Screening crystals of space group Pnma for a target formation energy

Target: a formation energy of -3.311 eV/atom, within 0.100 eV/atom. Candidates: 14 crystals of space group Pnma. Method: PBE in SIESTA, one candidate per run.

Below, each candidate appears with its known mean atomic mass.

| candidate | mean atomic mass (u) |
|---|---|
| CoSi | 44 |
| ZrSO5 | 29 |
| VCoSi | 46 |
| YCu | 76 |
| TaGe2 | 109 |
| Sc2PbSe4 | 88 |
| ReP3 | 70 |
| YTiO3 | 37 |
| TiNiSi | 45 |
| HfSO5 | 42 |
| LiTaO3 | 47 |
| Ba2Ge | 116 |
| FeAs | 65 |
| TiSO5 | 23 |

For crystals of space group Pnma, mean atomic mass and formation energy mostly rise together in earlier results. A higher mean atomic mass therefore suggests a higher formation energy.

A first calculation, for Sc2PbSe4, gives -1.440 eV/atom. This is too high, so a crystal with a lower mean atomic mass is next: YTiO3, with 37 u. It gives -3.313 eV/atom. It meets the target within the tolerance. The search ends after two runs.